# Searching crystals that contain gallium for a given density

Which of these 11 crystals that contain gallium reaches a density of 8.3 g/cm³, within 0.2 g/cm³? Candidates are calculated singly with r2SCAN in GPAW 26.7.0. The candidates, with their known mean atomic mass:

| candidate | mean atomic mass (u) |
|---|---|
| MgSc2Ga2 (P4/mbm) | 50.7 |
| AlGa3P3N (R3m) | 42.9 |
| Ga2GeS (I-42d) | 61.0 |
| Ga2Cu (CdI2 type) | 67.7 |
| Nb3Ga (Cu3Au type) | 87.1 |
| Ga5As3N2 (C2) | 60.1 |
| LaGa2Pd2 (I4/mmm) | 98.2 |
| LuGa3 (Cu3Au type) | 96.0 |
| Ga5BAs6 (P3m1) | 67.4 |
| GaIn2SbAs2 (Cm) | 95.2 |
| Ga3AuAs2Se2 (P-4m2) | 89.2 |

Earlier results for crystals that contain gallium show that a higher mean atomic mass mostly goes with a higher density. This guides the choice.

First, Ga5As3N2. Its density comes out as 5.7 g/cm³. This is too low, so a crystal with a higher mean atomic mass comes next: Ga3AuAs2Se2, with a mean atomic mass of 89.2 u. It gives 6.2 g/cm³. Since the value is too low, LaGa2Pd2 follows, its mean atomic mass being higher at 98.2 u. It yields 8.3 g/cm³. This crystal meets the tolerance and ends the search.